**Locating the biaxial strain in the (001) plane at which TaNbAs2 (Imm2) attains a given density**

We sought the biaxial strain in the (001) plane at which the density of TaNbAs2 (Imm2) reaches 10.410 g/cm³ to within 0.020 g/cm³, using HSE06 calculations in VASP. Runs are available at -2.4, -1.2, 0, +1.2 and +2.4 % and at no other settings.

At +1.2 %, the initial run gave a value of 10.140 g/cm³. It is known that stretching a crystal usually lowers its density. With the current value too low, the search moved to 0 %, where the result was 10.264 g/cm³.

From a linear estimate through the last two runs, the target should be reached at roughly −1.4 %. At −1.2 %, the closest accessible setting, the value was 10.396 g/cm³. With this value inside the tolerance, the search was concluded.